Calculations with PET-MAD-S 1.6 in UPET were used to locate the pressure at which the lattice parameter c of KIn9Co2 (P6/mmm) came to 4.21 Å, within 0.01 Å. Only the settings 0, 0.5, 1 and 2 GPa were available for the calculations.

The search began at 0 GPa, which gave 4.27 Å. It is known that pressure usually shortens the lattice parameters. As the current value was too high, 1 GPa was tried next and yielded 4.24 Å. A linear estimate from the last two runs placed the target near 2.00 GPa. The run at 2 GPa, the closest available setting, yielded 4.21 Å. With this value within the tolerance, the search ended.

All runs described above are listed below in the order in which they were carried out.

| pressure (GPa) | c (Å) |
|---|---|
| 0 | 4.27 |
| 1 | 4.24 |
| 2 | 4.21 |